Among 11 crystals that contain molybdenum, we seek one with a mean nearest-neighbour distance of 1.957 Å ± 0.030 Å, computing candidates in turn with LAK using VASP. Known values of mean atomic mass for all candidates are given below.

| candidate | mean atomic mass (u) |
|---|---|
| TiMo (CsCl type) | 71.9 |
| Na2MoO4 (spinel) | 29.4 |
| BaMoO3 (cubic perovskite) | 56.3 |
| HfTa2MoC4 (R3m) | 85.5 |
| AlWMo2 (Ama2) | 100.7 |
| TaMoN2 (P-3m1) | 76.2 |
| MoC (rock salt) | 54.0 |
| Nb2WMoO10 (P-4m2) | 44.7 |
| HfMoN2 (P-6m2) | 75.6 |
| PtMo3 (Pm-3n) | 120.7 |
| ZrMoN2 (P6_3/mmc) | 53.8 |

The choice is guided by earlier results for crystals that contain molybdenum: those with a higher mean atomic mass mostly have a larger mean nearest-neighbour distance. The first candidate, BaMoO3, gives 2.218 Å. The result exceeds the target. Next is Na2MoO4, with a lower mean atomic mass of 29.4 u, which yields 1.947 Å. With this result, the crystal matching 1.957 Å is found.